For GeCl3 (R-3), the pressure is varied until the mean nearest-neighbour distance is 2.1178 Å within 0.0008 Å. All runs use HSE06+D3 in VASP 6.6.1. Runs are possible only at the following settings: 0, 1, 2, 3 and 4 GPa.

A first run at 0 GPa yields 2.1224 Å.
The current value is too high. It is known that pressure usually brings the atoms closer together. The next setting is therefore 1 GPa, giving 2.1174 Å.
That is close enough to the target, so the search stops here.
Between the runs, 2.1178 Å is reached at about 0.92 GPa by interpolation.